I searched for the share of Mg replaced by Zn that gives MgO (rock salt) a lattice parameter a of 4.2029 Å, accepting a deviation of 0.0030 Å. All runs used r2SCAN with the unnamed plane-wave code. Runs are possible at 0, 25, 50, 75 and 100 % and at no other settings.

At 25 %, the calculation gives 4.2227 Å.

Because the result is too high and the trend is not yet known, I ran a second calculation at 0 %. The result was 4.2044 Å.

This lies within the tolerance, so the search ends here.